This section searches 10 tungsten-doped crystals for a change in volume per atom of −0.6 %, with a tolerance of 0.1 %. The change in volume per atom of each candidate is computed in turn with MACE at the MACE-MPA-0 level.

The following table gives the distance to the site's neighbours of every candidate. These values come from earlier calculations.

```
candidate,crystal structure,defect,mean distance to neighbours (Å)
NbAs,I4_1md,"W-doped, cell of 36 atoms",2.59
HfTiN2,Cmmm,"W-doped, cell of 24 atoms",2.23
GaCuSe2,I-42d,"W-doped, cell of 32 atoms",2.44
Pd,fcc,"W-doped, cell of 27 atoms",2.75
ZrTiTaN3,P3m1,"W-doped, cell of 24 atoms",2.23
Nb4N3,I4/mmm,"W-doped, cell of 35 atoms",2.19
MoPbO4,I4_1/a,"W-doped, cell of 24 atoms",1.83
VGaC2,R3m,"W-doped, cell of 28 atoms",2.01
VMoN2,P6_3/mmc,"W-doped, cell of 32 atoms",2.11
TiCrC2,R-3m,"W-doped, cell of 28 atoms",2.10
```

The choice was guided by earlier results for tungsten-doped crystals, in which a larger distance to the site's neighbours mostly comes with a smaller change in volume per atom.

The first candidate is W-doped VMoN2, with a change in volume per atom of 0.7 %. The value exceeds the target. Next is W-doped NbAs, whose distance to the site's neighbours is larger, at 2.59 Å. The result is −0.4 %. From the last two results, a linear estimate gives roughly 2.68 Å for the distance to the site's neighbours. The candidate left that comes nearest is W-doped Pd (2.75 Å). It gives −0.7 %. This crystal is therefore the one that was looked for.